### Choice of pressure for a target mean nearest-neighbour distance of RbGaCuAs2 (P-4m2)

Target: a mean nearest-neighbour distance of 2.6152 Å for RbGaCuAs2 (P-4m2), within 0.0060 Å. The pressure is varied, and each run is calculated with LDA in Quantum ESPRESSO. Calculations are available only at 0, 2, 4, 6 and 8 GPa.

The first run, at 0 GPa, gives 2.6304 Å. Because pressure usually brings the atoms closer together, a value that is too high points to the next setting, 4 GPa. It gives 2.5792 Å. A straight line through the last two runs reaches the target at about 1.2 GPa. The nearest available setting, 2 GPa, gives 2.6024 Å. Settings 0 GPa and 2 GPa are neighbours, and their results lie on either side of the target, 2.6152 Å. Neither is within tolerance, so no setting qualifies. The closest result is 2.6024 Å, for 2 GPa, and a straight line between the two reaches the target at about 1.1 GPa.